We are looking for an ionisation energy of 5.84 eV, within 0.10 eV, among 10 films that contain tin. The ionisation energy is calculated for one crystal at a time, with PBE in GPAW 26.7.0. Earlier calculations give the band gap for each candidate, as listed here.

```json
[
  {"candidate": "TiSnPb2O6(100)", "crystal structure": "I4/m", "film": "11.4 Å", "band gap (eV)": 2.00},
  {"candidate": "SnPb4Te4Se(100)", "crystal structure": "Imm2", "film": "9.1 Å", "band gap (eV)": 0.67},
  {"candidate": "GeSnS2(010)", "crystal structure": "Cm", "film": "5.9 Å", "band gap (eV)": 0.68},
  {"candidate": "Ge2SnPb(11-20)", "crystal structure": "P3m1", "film": "4.5 Å", "band gap (eV)": 0.37},
  {"candidate": "SnSiO4(100)", "crystal structure": "P-42_1m", "film": "4.5 Å", "band gap (eV)": 2.54},
  {"candidate": "GeSnO4(001)", "crystal structure": "P2/c", "film": "5.1 Å", "band gap (eV)": 2.67},
  {"candidate": "SnS(110)", "crystal structure": "Pnma", "film": "5.7 Å", "band gap (eV)": 1.00},
  {"candidate": "SnS2(001)", "crystal structure": "Fd-3m", "film": "7.9 Å", "band gap (eV)": 0.98},
  {"candidate": "SnPb2TeS2(11-20)", "crystal structure": "P3m1", "film": "6.5 Å", "band gap (eV)": 0.53},
  {"candidate": "GeSn(11-20)", "crystal structure": "R-3m", "film": "6.6 Å, H-capped", "band gap (eV)": 0.76}
]
```

For films that contain tin, earlier results show the band gap and the ionisation energy mostly rising together, so a larger band gap suggests a higher ionisation energy. That guides our choice. Starting with SnPb2TeS2(11-20), we get 4.41 eV. This is too low, so a crystal with a larger band gap is chosen next: SnS(110), with a band gap of 1.00 eV. It gives 5.15 eV. Since the result is too low, TiSnPb2O6(100) comes next. Its band gap of 2.00 eV is larger. The calculation gives 5.88 eV. This crystal fits the target, and the search is done.